Using VASP 6.6.1 at the PBE level, we search for the strain along [001] under uniaxial stress that brings the density of Zr3HfO8 (P-4m2) to 6.87 g/cm³ within 0.01 g/cm³. Within this study, simulations are restricted to 0, +1.2, +2.4 and +3.6 %.

We start at 0 % and obtain 7.00 g/cm³.
The value so far is too high. Since stretching a crystal usually lowers its density, the next run uses +2.4 % and gives 6.87 g/cm³.
This lies within the tolerance of the target, so the search ends after two runs.